Which biaxial strain in the (001) plane gives Si3Sn9O16 (C222) an in-plane stress of 2.091 GPa, within 0.500 GPa? Calculations with PET-MAD-S 1.6 in UPET 0.3.1 settle this. The workflow accepts only -3, -1.5, +1.5 and +3 % as settings, so the answer has to come from this list.

The first run, at +3 %, gives 4.321 GPa. With the value too high, we turn to +1.5 %, because more stretching needs more tensile stress. This run gives 2.255 GPa. This lies within the tolerance, so the search stops here after two runs.